We want to find the pressure at which SiC (P6_3mc) has a lattice parameter a of 3.10 Å, give or take 0.01 Å. To get there we run vdW-DF calculations in SIESTA 5.4.2. Keep in mind that runs are possible only at 0, 5, 10 and 15 GPa, and at no other setting.

We begin at 0 GPa, which gives 3.12 Å.

The value so far is too high. We know that pressure usually shortens the lattice parameters, so the next setting should be on the side this points to. That is 10 GPa, and it gives 3.08 Å.

A straight line through the two most recent points crosses the target at about 5.0 GPa. Running at the nearest setting, 5 GPa, gives 3.10 Å.

This is close enough to 3.10 Å, and we can stop after three runs.